The task is to find, among 14 crystals of space group I-4m2, one with a transverse speed of sound of 2.04 km/s (within 0.06 km/s). Candidates are calculated one by one using PET-OMAD-S in UPET 0.3.1. Earlier calculations give the mean nearest-neighbour distance for each candidate:

```
candidate	mean nearest-neighbour distance (Å)
Mg4CdS5	2.4531
Zn8Te4SeS3	2.4290
Al2InP3	2.4015
Mg2Zn2CdSe5	2.5060
AlIn4Sb5	2.7773
Al2InSb3	2.6941
In2BBi2P	2.4957
Si7Sn3	2.4606
ZnCd2Se3	2.5447
Al2InAs3	2.4926
AlGa2Sb3	2.6500
BaMgGa3	2.8135
Al3PN2	1.9998
AlIn2Sb3	2.7466
```

We can use a trend seen before in crystals of space group I-4m2: a larger mean nearest-neighbour distance mostly comes with a lower transverse speed of sound. It points to the next candidate. We start with AlIn4Sb5 and get 1.96 km/s. Since the result is too low, we turn to AlIn2Sb3, which has a smaller mean nearest-neighbour distance (2.7466 Å). It gives 2.10 km/s. This crystal meets the target, and we stop.